**Screening of crystals of space group R3 for a target volume per atom**

Among 9 crystals of space group R3, a crystal with a volume per atom of 12.42 Å³ (tolerance 0.20 Å³) was sought. Each candidate was calculated in turn with PET-OMat-S in UPET. The table below gives the known mean atomic mass for every candidate.

| candidate | mean atomic mass (u) |
|---|---|
| MnBe3Au3Hg | 109.2 |
| Y2ScInO6 | 43.4 |
| Li2TaAsO6 | 36.6 |
| In8Sb7As | 115.4 |
| LaAl2BiO6 | 49.8 |
| Mn3CoSi4 | 42.0 |
| Nb2V3WC3 | 62.1 |
| Si3Sn3N8 | 39.5 |
| Li2WSnO6 | 41.2 |

Earlier results for crystals of space group R3 showed that those with a higher mean atomic mass mostly had a larger volume per atom. This trend was used to choose the next candidate.

A first calculation for Y2ScInO6 returned 13.57 Å³. Since the value exceeded the target, Si3Sn3N8 was chosen for its lower mean atomic mass of 39.5 u. The result was 12.46 Å³. This crystal satisfied the criterion, and the search was closed.